The lattice parameter c of Ba2SrO3 (P-3m1) should come to 9.29 Å, within 0.01 Å. The question is which pressure achieves this. Runs with PBEsol in SIESTA are used to find out. Only 0, 1, 2, 3 and 4 GPa can be used. Other settings are not available for runs.

A first calculation at 0 GPa gives 9.36 Å. The value so far is too high. It is known that pressure usually shortens the lattice parameters. The next setting is therefore 1 GPa. It gives 9.32 Å. A linear estimate from the last two runs points to about 1.8 GPa. The closest setting that can be used is 2 GPa. The result there is 9.29 Å. The result meets the target of 9.29 Å within the tolerance. The search stops after three runs.